For GaIn3Se4 (Pm), we are looking for the strain along [100] under uniaxial stress that gives a volume per atom of 27.79 Å³ within 0.02 Å³. Each run is a PET-OMat-S+D3(BJ) calculation in UPET 0.3.1. We can carry out the calculations at -3.6, -2.4, -1.2 and 0 %, and at no other settings.

Starting from -3.6 %, we get 27.62 Å³. Our current value is too low, and stretching a crystal usually gives it more volume. That tells us which side to search, so the next setting was -1.2 %, giving 27.93 Å³. Following a straight line through the last two runs, the target should be near -2.3 %. At -2.4 %, the nearest setting available, we get 27.78 Å³. That result falls inside the tolerance, which completes the search.

The table below lists every run described above, in the order in which it was done.

| strain (%) | volume per atom (Å³) |
|---|---|
| -3.6 | 27.62 |
| -1.2 | 27.93 |
| -2.4 | 27.78 |